**Searching crystals of three elements for a target heat capacity at 300 K**

Which of these 11 crystals of three elements comes to a heat capacity at 300 K of 24.61 J/(K·mol of atoms), within 0.30 J/(K·mol of atoms)? Each is calculated in turn with r2SCAN using VASP 6.6.1.

For each candidate, the volume per atom is already known from previous calculations:

```
candidate     structure  volume per atom (Å³)
Al2InNi3          P-3m1                 12.97
GeSiC2            P-4m2                 11.10
Zr2AlB6            R-3m                  9.80
HfWSi              Pnma                 16.42
Mg2TeSe           P-4m2                 29.76
Mg4TeSe3          P-43m                 27.93
InNiSb     half-Heusler                 20.08
ZrPdSi             Pnma                 16.43
SrCuO2           P4/mmm                 13.24
InNiBi     half-Heusler                 21.69
HfRuSi             Pnma                 15.71
```

For crystals of three elements, previous calculations show a trend: the volume per atom and the heat capacity at 300 K mostly rise together. A larger volume per atom therefore suggests a higher heat capacity at 300 K.

The calculation for InNiBi, the first candidate, gives 25.42 J/(K·mol of atoms). Too high. The next candidate should have a smaller volume per atom, so we take InNiSb (20.08 Å³). Its result is 25.03 J/(K·mol of atoms). The last two results, joined by a straight line, reach the target at a volume per atom of about 18.35 Å³. Next comes ZrPdSi, the closest left at 16.43 Å³, which gives 22.90 J/(K·mol of atoms). No crystal meeting the condition was found in three runs. Taken together with the guiding rule, the results narrow the wanted volume per atom to the interval between 16.43 Å³ and 20.08 Å³. The untried candidates all lie outside it, so the search ends. The closest value obtained was 25.03 J/(K·mol of atoms), for InNiSb.